A screen of crystals that contain phosphorus by density of states near the Fermi level

To find which of 14 crystals that contain phosphorus reached a density of states near the Fermi level of 0.32 states/eV per atom, within 0.02 states/eV per atom, candidates were calculated singly with WC in GPAW. The structures used here had first been relaxed with PBE. Before the search, the mean atomic mass was on hand for all candidates:

```
candidate   structure  mean atomic mass (u)
CaMgHf2P4      P4/mmm                    68
CaMgV2P4       P4/mmm                    36
ZnSnAsP           R3m                    72
Cu2GeP2Cl2       Fmm2                    48
Cu2PbP2Cl2       Fmm2                    67
Cu2GeAsP         P4mm                    61
Cu2SnP2Cl2       Fmm2                    54
CaMgZr2P4      P4/mmm                    46
ZnPbAsP           R3m                    95
Ga2InSbP2        P3m1                    73
GaInSbP           R3m                    84
MnCoP           P-62m                    48
Nb2PC            P3m1                    57
In2PN            P3m1                    69
```

Earlier results for crystals that contain phosphorus showed that those with a higher mean atomic mass mostly had a lower density of states near the Fermi level, and this guided the choice. First came Ga2InSbP2, and its density of states near the Fermi level turned out to be 0.15 states/eV per atom. That was too low, so the next candidate had a lower mean atomic mass: Cu2GeAsP, with 61 u. It gave 0.36 states/eV per atom. A linear estimate from the last two results pointed to a mean atomic mass of roughly 63 u. The closest candidate left was Cu2PbP2Cl2 (67 u), which gave 0.33 states/eV per atom. The match was close enough to 0.32 states/eV per atom, and the search among the crystals ended with this one.